## Candidate selection for a required density among crystals of two elements

The task is to find which of 10 crystals of two elements has a density of 11.71 g/cm³, to within 0.30 g/cm³. The density is calculated for one candidate at a time with RPBE+D4 in VASP. The mean atomic mass of each candidate is already known and is listed below.

| candidate | structure | mean atomic mass (u) |
|---|---|---|
| SiO2 | P4_12_12 | 20.0 |
| SiC | P6_3mc | 20.0 |
| InAs | wurtzite | 94.9 |
| AlN | rock salt | 20.5 |
| PdBi2 | C2/m | 174.8 |
| FeO | rock salt | 35.9 |
| AlSn | WC type | 72.8 |
| BN | zinc blende | 12.4 |
| WO3 | P4/nmm | 58.0 |
| WGe | rock salt | 128.2 |

Past results for crystals of two elements suggest that a higher mean atomic mass mostly means a higher density, and this is used to guide the search.

InAs was calculated first and gives 5.53 g/cm³.

Next comes PdBi2, chosen for its higher mean atomic mass of 174.8 u because the last result was too low, and it yields 11.76 g/cm³.

This crystal fits the target, and the search stops here.